**Finding among crystals that contain niobium a crystal with a target maximum zone-centre phonon frequency without LO shift**

The target was a maximum zone-centre phonon frequency without LO shift of 414.3 cm⁻¹, with a tolerance of 20.0 cm⁻¹, and the candidates were 8 crystals that contain niobium. Each run used PET-MAD-S 1.6 in UPET 0.3.1 and covered a single candidate. We already had the mean atomic mass for all candidates, as shown in the table.

| candidate | mean atomic mass (u) |
|---|---|
| Nb3Mo4 (C2/m) | 95 |
| TiNbRu2 (Heusler) | 86 |
| HfNbMo2N4 (P2/m) | 65 |
| HfNb2V2N5 (R3m) | 54 |
| Ti3NbSi4 (Pm) | 44 |
| Ti2Nb3N5 (C2/m) | 44 |
| Ta2NbVO10 (Amm2) | 48 |
| Nb2Mo (P-3m1) | 94 |

Earlier data on crystals that contain niobium showed a higher mean atomic mass mostly paired with a lower maximum zone-centre phonon frequency without LO shift. The next candidate was chosen with this in mind.

1. The first candidate was Ta2NbVO10, whose maximum zone-centre phonon frequency without LO shift came out as 1014.4 cm⁻¹.
2. The last value exceeded the target, so Nb3Mo4, with its higher mean atomic mass of 95 u, was calculated next, giving 211.0 cm⁻¹.
3. From the last two results, a linear estimate gave a mean atomic mass of about 83 u. Of those not yet calculated, TiNbRu2 was nearest at 86 u. It gave 246.6 cm⁻¹.
4. Since the value was below the target, the search moved to a lower mean atomic mass with HfNbMo2N4, at 65 u, which gave 557.8 cm⁻¹.

The search was closed after four runs. Based on what had been computed and on the rule that steered the choice of candidates, a mean atomic mass between 65 u and 86 u was expected for the wanted crystal. No untried candidate fell between those bounds. The result nearest to the goal was 557.8 cm⁻¹, obtained for HfNbMo2N4.